The study searches 10 crystals that contain nitrogen for one with a static permittivity of 5.0, within 0.3. We compute the static permittivity for one candidate after another, using PBE in VASP 6.6.1. Previous calculations supply the band gap for each candidate, listed here.

```json
[
  {"candidate": "Al5InN6", "structure": "P31m", "band gap (eV)": 2.93},
  {"candidate": "SiGeC4N8", "structure": "P-43m", "band gap (eV)": 4.40},
  {"candidate": "RbMgScN2", "structure": "P-4m2", "band gap (eV)": 1.29},
  {"candidate": "YAl3N4", "structure": "P3m1", "band gap (eV)": 2.30},
  {"candidate": "Sr2IN", "structure": "R-3m", "band gap (eV)": 1.78},
  {"candidate": "Si3Ge3N8", "structure": "R3", "band gap (eV)": 2.84},
  {"candidate": "Sc3AlN4", "structure": "P-43m", "band gap (eV)": 2.43},
  {"candidate": "AlB3N4", "structure": "R3m", "band gap (eV)": 2.92},
  {"candidate": "LiCNO", "structure": "R3m", "band gap (eV)": 4.79},
  {"candidate": "LiNO2", "structure": "Imm2", "band gap (eV)": 2.14}
]
```

Earlier results for crystals that contain nitrogen show that those with a larger band gap mostly have a lower static permittivity. This guides the choice of candidates.

The search starts with Al5InN6 and yields 9.5. The result exceeds the target. We therefore pick SiGeC4N8, whose band gap is larger at 4.40 eV, and obtain 4.9. It is the crystal the search is after, so no further candidate is checked.